The aim is to find the biaxial strain in the (100) plane that brings the band gap of SiO2 (I-42d) to 5.96 eV, with a tolerance of 0.02 eV. Runs were done with PBEsol in VASP 6.6.1. It should be kept in mind that calculations are possible at -2.4, -1.2, 0, +1.2 and +2.4 % and at no other settings.

At 0 %, a value of 5.78 eV is obtained.

Because the value lies below the target and the direction is unknown after one run, a run at +1.2 % followed. It gives 5.68 eV.

The linear estimate based on the last two points is about −2.2 %. Since −2.4 % is the nearest setting that can be used, it was run next and yields 5.95 eV.

With this, the tolerance is satisfied and the search was stopped.